Calculations with rev-vdW-DF2 in VASP are made one candidate at a time to find which of 11 crystals that contain selenium has a volume per atom of 24.0 Å³, within 0.3 Å³. For every candidate, the mean atomic mass is known in advance, as listed here.

| candidate | mean atomic mass (u) |
|---|---|
| GaInSeS (R3m) | 73.9 |
| NbSn3SeS7 (P3m1) | 62.7 |
| W3SnSe8 (Imm2) | 108.5 |
| VSnTe3Se (P3m1) | 105.2 |
| W2Te3Se (Pm) | 138.2 |
| MoSeS (R3m) | 69.0 |
| SnPb2TeSe2 (P3m1) | 136.4 |
| V2W2Te7Se (Pm) | 120.1 |
| GeAs2Se5C (P3m1) | 69.9 |
| Mo2Te2SeS (P3m1) | 93.0 |
| Hf2Se3S (Pm) | 104.3 |

The choice of candidates follows a trend seen in earlier results for crystals that contain selenium, where a higher mean atomic mass mostly goes with a larger volume per atom.

The first candidate is W3SnSe8, with a calculated volume per atom of 22.2 Å³.

Since the value falls short of the target, a crystal with a higher mean atomic mass is chosen next. This is V2W2Te7Se, at 120.1 u, which gives 24.2 Å³.

This matches the target within the tolerance, so this crystal is the one sought.